### Finding the pressure that gives Al (fcc) a chosen volume per atom

To find the pressure for which the volume per atom of Al (fcc) is 16.0 Å³ (within 0.2 Å³), I ran a series of EAM calculations in LAMMPS 22 Jul 2025. Only 0, 5, 10, 15 and 20 GPa can be used as settings.

A first run at 0 GPa results in 16.6 Å³.

At this point the result was too high. It is known that pressure lowers the volume per atom, so the next run used 5 GPa and gave 15.7 Å³. The neighbouring settings 0 GPa and 5 GPa give results on either side of the target of 16.0 Å³, and no setting between them is available. Neither result lies within the tolerance. The closest is 5 GPa, with 15.7 Å³, and a straight line through both results meets the target near 3.3 GPa.